**Tuning the band gap of FeS2 (Pnnm) by adjusting the pressure**

Which pressure gives FeS2 (Pnnm) a band gap of 1.014 eV, within 0.008 eV? To find out, we ran LDA calculations in GPAW at several settings. Only the settings 0, 5, 10 and 15 GPa were available for the runs.

We begin at 0 GPa, which yields 0.900 eV. Since the value from the first run is too low and that run already used the end of the range, every remaining candidate lies on one side. The next candidate, 10 GPa, gives 1.011 eV. The search is therefore complete after two runs.